The question is at which biaxial strain in the (001) plane the density of Mn3GaN (Pm-3m) reaches 7.785 g/cm³, within 0.010 g/cm³. Calculations with PBEsol in VASP answer it. Values can be obtained at -0.8, 0, +0.8 and +1.6 %, but not in between.

The first run, at 0 %, gives 7.978 g/cm³. So far the value is too high. It is known that stretching a crystal usually lowers its density. The search therefore moves to +0.8 %, which gives 7.884 g/cm³. A straight line through the last two runs reaches the target at about +1.64 %. The nearest setting available is +1.6 %. It gives 7.791 g/cm³. The result is close enough to the target. The search took three runs.